### Choosing the biaxial strain in the (001) plane for ZnCd2HgSe4 (Cm) to reach a set strain normal to the plane

This search looks for the biaxial strain in the (001) plane that brings the strain normal to the plane of ZnCd2HgSe4 (Cm) to 2.164 %, with a tolerance of 0.200 %, using PBE calculations run in the unnamed code. Only the settings -2, -1, +1 and +2 % were available for the runs.

At +2 %, the starting point, the result is -2.286 %. With the value too low, the choice of the next setting follows from the fact that a crystal that is stretched in a plane usually gets thinner across it. Accordingly, -1 % is tried next, and it yields 1.120 %.

Drawing a straight line through the two most recent points gives roughly -1.9 % for the target. The closest setting we can use is -2 %, and it yields 2.265 %. This is within the tolerance, and the search ends with three runs in total.